## Dependence of the band gap of MgZnO2 (C2/m) on the strain along [001] under uniaxial stress

The aim here is to find the strain along [001] under uniaxial stress that gives MgZnO2 (C2/m) a band gap of 2.48 eV within 0.01 eV. All calculations were done with revPBE in SIESTA 5.4.2. I took the geometries from a prior relaxation with PBEsol. Only -1, 0, +1 and +2 % can be used as settings.

At 0 %, the first calculation yields 2.43 eV.

The result falls short of the target, but from one run I cannot tell whether to increase or decrease the setting. A second run at +1 % gives 2.38 eV.

Drawing a straight line through the two most recent results puts the target at roughly -1.0 %. The nearest setting I can use is -1 %. It gives 2.48 eV.

This falls within the tolerance, which ends the search after three runs.